The question addressed here is what thickness of a film with (110) faces gives Li2O (antifluorite) a band gap of 3.35 eV, to within 0.02 eV. Each step is a calculation with PW91, carried out in GPAW 26.7.0. Geometry relaxation was done separately with PBE, and the resulting structures were used as they stood. The available settings are limited to 4.9, 8.2, 11.5 and 14.7 Å.

Starting at 14.7 Å, the value obtained is 3.43 eV. The first run used a setting at one end of the available range, and its value was too high. Only settings on one side therefore remain, and the next is 11.5 Å, which gives 3.41 eV. Moving further in the same direction, to 8.2 Å, gives 3.34 eV. The result falls within the tolerance, which completes the search.